# Matching a wanted formation energy across crystals that contain iron

The task: find one of 8 crystals that contain iron whose formation energy is -0.242 eV/atom, within 0.020 eV/atom. We calculate candidates one by one with LDA in ABINIT. Here is the mean nearest-neighbour distance of each candidate, as known from earlier calculations.

\begin{tabular}{lrr}
\hline
candidate & structure & mean nearest-neighbour distance (Å) \\
\hline
CaFe2As2 & I4/mmm & 2.4204 \\
Sc2Fe & I4/mcm & 2.6294 \\
VAlFe2 & Heusler & 2.4167 \\
Zr2Fe & I4/mcm & 2.6488 \\
VGaFe2 & Heusler & 2.4193 \\
VInFe2 & Heusler & 2.5229 \\
VCdFe2 & Heusler & 2.5201 \\
Ti2Fe & I4/mcm & 2.4601 \\
\hline
\end{tabular}

For crystals that contain iron, earlier results link the two properties: when the mean nearest-neighbour distance is larger, the formation energy is mostly higher. We choose candidates with this in mind. VInFe2 goes first. It gives 0.006 eV/atom. Above the target. Next comes Ti2Fe, with a smaller mean nearest-neighbour distance of 2.4601 Å. It gives -0.255 eV/atom. This crystal meets the target. No further calculation is needed.